### Mean nearest-neighbour distance of Mo3P (I-42m) as a function of biaxial strain in the (001) plane

This entry determines the biaxial strain in the (001) plane at which Mo3P (I-42m) attains a mean nearest-neighbour distance of 2.466 Å, within a tolerance of 0.001 Å. The calculations use PBE and were run in VASP. Only the settings -0.5, 0, +0.5 and +1 % are accessible to calculation.

A first calculation at 0 % yields 2.474 Å. At this stage the result is too high. It is known that stretching a crystal usually moves its atoms apart, and the search therefore moves to −0.5 %, where the value is 2.466 Å. This result agrees with the target of 2.466 Å within the tolerance, and the search ends after two runs.